# A crystal with the chosen density among crystals that contain vanadium

The question is which of 12 crystals that contain vanadium has a density of 5.6 g/cm³, within 0.2 g/cm³. The density is calculated for one candidate at a time with PET-OMat-S in UPET.

The following table gives the known mean atomic mass for every candidate.

```
candidate	mean atomic mass (u)
TiVN2 (P-3m1)	31.7
VCo (CsCl type)	54.9
ZrVC2 (P4/mmm)	41.5
GdV2Ge2 (I4/mmm)	80.9
VAgTe2 (R-3m)	103.5
VCrAs2 (P-3m1)	63.2
ZrHf2VO8 (Pmm2)	52.3
VCrS4 (Cmmm)	38.5
SrVInO4 (I4mm)	45.3
VSi3C4 (P3m1)	22.9
TiVNiGe (Pmn2_1)	57.5
NaLiVO2 (Cm)	22.6
```

The choice is guided by earlier results for crystals that contain vanadium. In these, crystals with a higher mean atomic mass mostly also have a higher density.

First candidate: TiVNiGe, with a density of 6.9 g/cm³.

The result is above the target. I turn to a crystal with a lower mean atomic mass, VCrS4 (38.5 u), which gives 3.6 g/cm³.

A linear estimate from the last two results gives a mean atomic mass of about 50.0 u. The closest remaining candidate is ZrHf2VO8 (52.3 u). Its result is 7.9 g/cm³.

The last two results, on a straight line, call for a mean atomic mass near 44.9 u. SrVInO4 comes closest with 45.3 u and gives 5.6 g/cm³.

That matches the target of 5.6 g/cm³, and the search stops after four runs.